Calculations with PET-OMat-S in UPET were run on 13 crystals of space group I4mm, one at a time, to find one whose transverse speed of sound reached 2.78 km/s within 0.10 km/s.

For each candidate the volume per atom had been calculated before. The table gives these values.

```
candidate     volume per atom (Å³)
FeCo8Se3S5                   14.88
CoNiRuSi6                    13.79
SrPtSi3                      18.83
Ti2NbCN2                     10.36
Hf2NbCN2                     11.74
CoCuPt                       12.95
YCdPt                        21.49
CoNiPtSi6                    14.05
YSc2In2N5                    12.85
Ti2V2Si4As3P                 14.94
Zr2NbCN2                     12.04
SmInRh2Bi                    23.01
BaCuGe3                      21.84
```

Previous results for crystals of space group I4mm had shown that the transverse speed of sound was mostly lower where the volume per atom was larger. This was used to pick candidates. Started with BaCuGe3, which gave 2.11 km/s. Since the value was too low, the next candidate needed a smaller volume per atom. YCdPt, at 21.49 Å³, was run and gave 1.71 km/s. Contrary to the guide, YCdPt gave a result further from the target, which showed that the volume per atom was not all that counted. Search continued. To bring the value up toward the target, a smaller volume per atom was tried: SrPtSi3, at 18.83 Å³, which gave 2.75 km/s. That matched the target of 2.78 km/s within the tolerance, and the search among crystals stopped here.